This entry tracks the search for the pressure that brings the mean nearest-neighbour distance of Ge3N4 (P31c) to 1.813 Å, within 0.002 Å, using PBEsol calculations in the unnamed plane-wave code. Runs exist for 0, 4, 8 and 16 GPa and for no other settings.

The search begins at 16 GPa, with a result of 1.795 Å.

The value so far is too low. Since pressure usually brings the atoms closer together, the next setting to try is 8 GPa, which gives 1.813 Å.

It is within the tolerance, so the search is done after two runs.